The question here is which strain along [100] under uniaxial stress sets the uniaxial stress of LaYAl2O6 (I-42m) to 2.55 GPa, within 0.50 GPa, and we answer it with PBEsol calculations in Quantum ESPRESSO. The available settings are -1.6, -0.8, +0.8 and +1.6 %, and no others.

The search begins at +1.6 %, where the result is 4.60 GPa. So far the result is too high, and more stretching needs more tensile stress. The search therefore continues with −0.8 % and obtains −2.52 GPa. A linear estimate from the last two runs places the target near +0.91 %. We run at +0.8 %, the closest setting available, and obtain 2.36 GPa. With this value inside the tolerance, no further run is needed.